The task is to find the share of Te replaced by S at which PbTe (rock salt) has a mean nearest-neighbour distance of 3.066 Å, within 0.010 Å. I use PBEsol calculations in Quantum ESPRESSO for it. Keep in mind that the setup allows 0, 25, 50, 75 and 100 % and nothing else.

The first result, at 25 %, is 3.163 Å. That is too high, and one run does not tell me which way to go, so I make a second run at 75 %. It gives 3.029 Å. Drawing a straight line through the last two results, I expect the target near 61 %. I run the nearest available setting, 50 %, and get 3.098 Å. Although 3.066 Å falls between the results for the neighbouring settings 50 % and 75 %, neither of them comes within the tolerance, so the search ends without a match. Of the two, 50 % comes closest with 3.098 Å, and interpolating linearly between them puts the target near 62 %.

The table below lists all the runs I describe above, in the order I ran them.

```
share replaced (%)	mean nearest-neighbour distance (Å)
25	3.163
75	3.029
50	3.098
```